The pressure is sought at which Nb (bcc) has a density of states near the Fermi level of 1.386 states/eV per atom (tolerance 0.005 states/eV per atom). Runs are done with r2SCAN in GPAW 26.7.0. The search is confined to 0, 4, 8 and 12 GPa, since runs are possible at these settings only.

The first run, at 4 GPa, gives 1.416 states/eV per atom. Too high. With one point the trend is unknown, so 12 GPa is tried next, giving 1.357 states/eV per atom. A straight line through the two latest points meets the target near 8.1 GPa, so 8 GPa is chosen. Result: 1.386 states/eV per atom. This agrees with the target within tolerance, which ends the search.